Searching crystals of four elements for a given band gap

The task is to find, among 10 crystals of four elements, one with a band gap of 1.7 eV ± 0.1 eV. The candidates are calculated one after another with HSE06 in VASP 6.6.1. All calculations used structures previously relaxed with r2SCAN.

Known mean atomic masses of the candidates:

| candidate | structure | mean atomic mass (u) |
|---|---|---|
| CaAlSbS | R3m | 55 |
| BaTa2PbO6 | P4/mmm | 80 |
| LaSc6GaN8 | C2/m | 37 |
| HfTa2SiC4 | P3m1 | 77 |
| Y2AlIn3N6 | Cm | 53 |
| LaSc3Bi2O9 | Cm | 56 |
| Al3GaInAs5 | Pm | 64 |
| TiPdTe2S2 | P2/m | 79 |
| Tl2CuAgTe4 | I-4 | 136 |
| GaIn2As2P | I-4m2 | 80 |

For crystals of four elements, earlier results suggest that a higher mean atomic mass usually comes with a smaller band gap, so the choice follows that trend.

For LaSc3Bi2O9, chosen first, the result is 3.3 eV. The value is too high. Moving to a higher mean atomic mass, we calculate BaTa2PbO6, whose mean atomic mass is 80 u, and obtain 0.0 eV. A straight line through the last two results puts the target at a mean atomic mass of about 68 u. Of the remaining candidates, Al3GaInAs5 comes nearest (64 u) and gives 1.7 eV. Since this value is within the tolerance of the target, the crystal is the one sought, found after three runs.